### Volume per atom of MgCo6Si3Ge3 (P-6m2) against biaxial strain in the (0001) plane, aiming for a target value

For MgCo6Si3Ge3 (P-6m2), at which biaxial strain in the (0001) plane does the volume per atom come to 12.14 Å³ within 0.05 Å³? This is settled by PET-OMat-S calculations in UPET 0.3.1. Runs can only be done at -2.4, -1.2, 0, +1.2 and +2.4 %. Nothing in between is available.

A first calculation at 0 % comes out at 12.53 Å³. Because stretching a crystal usually gives it more volume, and the current value is too high, -1.2 % is the setting to try next. It gives 12.29 Å³. By a linear estimate the target sits at about -1.9 %, so the next run is at the nearest available setting, -2.4 %. Result: 12.06 Å³. Neither -2.4 % nor -1.2 % is close enough, although 12.14 Å³ lies between their results and no setting exists in between. The nearer of the two is -2.4 %, at 12.06 Å³. A linear estimate gives roughly -2.0 % for the target.